**Which pressure brings Ba2SiO4 (Pnma) to the wanted minimum direct gap?**

At which pressure does the minimum direct gap of Ba2SiO4 (Pnma) come to 4.949 eV, within 0.009 eV? We run PBEsol calculations in the unnamed plane-wave code to find out. At present the workflow accepts just the settings 0, 1.5, 3 and 6 GPa.

The first run, at 0 GPa, gives 4.897 eV.

At the outermost setting the first run gives a value that is too low. The remaining candidates all lie on one side, and the next run, with 1.5 GPa, gives 4.949 eV.

The value is close enough to 4.949 eV, so no further runs follow.